The goal is to find the biaxial strain in the (100) plane that gives TaCo2Rh (P4/mmm) a maximum zone-centre phonon frequency without LO shift of 261.43 cm⁻¹, within 0.70 cm⁻¹. Calculations with PBEsol in GPAW 26.7.0 are used for this. The calculations can only be done at -0.75, 0, +0.75 and +1.5 %.

I started at 0 %. This gives 257.11 cm⁻¹.

This value is too low. One run does not show which way to go. So a second run is made at -0.75 %. It gives 261.87 cm⁻¹. This value is close enough to 261.43 cm⁻¹. No further runs are needed.